# Search among crystals of space group R-3 for a crystal with a prescribed minimum direct gap

The question addressed was which of 11 crystals of space group R-3 attains a minimum direct gap of 2.02 eV, within 0.10 eV. The minimum direct gap was calculated successively for single candidates, using LDA with GPAW. All structures had been relaxed previously, using r2SCAN.

The mean atomic mass was available for every candidate in advance and is tabulated below.

| candidate | mean atomic mass (u) |
|---|---|
| Li2MoGeO6 | 27.8 |
| RbAsF6 | 34.3 |
| CdTiO3 | 41.7 |
| TiZnBr6 | 74.1 |
| TiZnF6 | 28.4 |
| Al6MoO12 | 23.7 |
| Li2MgC2O6 | 14.4 |
| GaInF6 | 37.3 |
| Lu4Ti3O12 | 54.5 |
| TiZnCl6 | 40.7 |
| In6WO12 | 56.0 |

In earlier results for crystals of space group R-3, candidates with a higher mean atomic mass mostly showed a smaller minimum direct gap. The search is directed accordingly. The search was started with GaInF6. Its minimum direct gap was found to be 4.43 eV. Since the last result was too high, a candidate with a higher mean atomic mass was taken. For TiZnBr6 (74.1 u), 1.24 eV was obtained. Since the last result was too low, a candidate with a lower mean atomic mass was taken. For In6WO12 (56.0 u), 2.06 eV was obtained. The target of 2.02 eV is thus met within the tolerance, and the search is concluded after three runs.